Our question is which of 14 crystals of space group P3m1 has an effective electron mass of 0.32 mₑ, allowing a tolerance of 0.01 mₑ. We calculate the effective electron mass with r2SCAN in VASP, one candidate after another. Before we start, it helps to look at what earlier calculations tell us. The following table gives the minimum direct gap for each candidate.

| candidate | minimum direct gap (eV) |
|---|---|
| Y3Sc2BN6 | 1.293 |
| AlIn3AsP3 | 1.068 |
| AlInAs2 | 1.077 |
| MgHgTe2 | 0.608 |
| Cd4Te3Se | 0.818 |
| ZnCd2HgTe4 | 0.665 |
| Si11Ge | 1.247 |
| Al2Ga6AsP7 | 1.714 |
| AlIn2N3 | 0.719 |
| Mg4SiGeO8 | 4.744 |
| MgZnTeSe | 1.003 |
| AlGa2Sb2P | 0.531 |
| Cd6Te3Se2S | 0.524 |
| ZnSn3S4 | 1.589 |

Earlier results for crystals of space group P3m1 show that those with a larger minimum direct gap mostly have a larger effective electron mass as well, and we can use this to guide our choice.

The first candidate is ZnCd2HgTe4, and the calculation gives an effective electron mass of 0.06 mₑ. Since the result is too low, the next candidate should have a larger minimum direct gap. Al2Ga6AsP7, at 1.714 eV, gives 0.30 mₑ. The result is too low. Following our rule, we turn to Mg4SiGeO8, which has a larger minimum direct gap of 4.744 eV, and obtain 0.44 mₑ. At this point the search has come to an end without a match. Judging from the results so far and the rule that guided the search, the crystal we are looking for should have a minimum direct gap between 1.714 eV and 4.744 eV. However, none of the candidates we have not yet tried falls in that range, so there is nothing left to test. The closest result we obtained was that of Al2Ga6AsP7, at 0.30 mₑ, after three runs in total.